**Worked example: which of the crystals of the CdI2 type has the wanted lattice parameter a**

Our target is a lattice parameter a of 3.796 Å, with a tolerance of 0.030 Å. The candidates are 11 crystals of the CdI2 type. We compute their lattice parameters a one by one with PBE+rVV10L in VASP.

We already have the mean atomic mass for each crystal. It is shown in the table.

| candidate | mean atomic mass (u) |
|---|---|
| PtSe2 | 118 |
| SnS2 | 61 |
| Nb2C | 66 |
| MoSe2 | 85 |
| SnSe2 | 92 |
| TiSe2 | 69 |
| MgCl2 | 32 |
| RhTe2 | 119 |
| MgBr2 | 61 |
| MgI2 | 93 |
| HfSe2 | 112 |

Earlier results for crystals of the CdI2 type show a trend. Those with a higher mean atomic mass mostly have a larger lattice parameter a. We use this to guide the choice.

1. A first calculation for RhTe2 yields a lattice parameter a of 3.939 Å.
2. This is too high. So we choose a crystal with a lower mean atomic mass: HfSe2, with 112 u. It gives 3.744 Å.
3. A straight line through the last two results puts the target at a mean atomic mass of about 114 u. Of the remaining crystals, PtSe2 comes nearest, with 118 u. It gives 3.787 Å.

This is within the tolerance. So this crystal is the one we were looking for.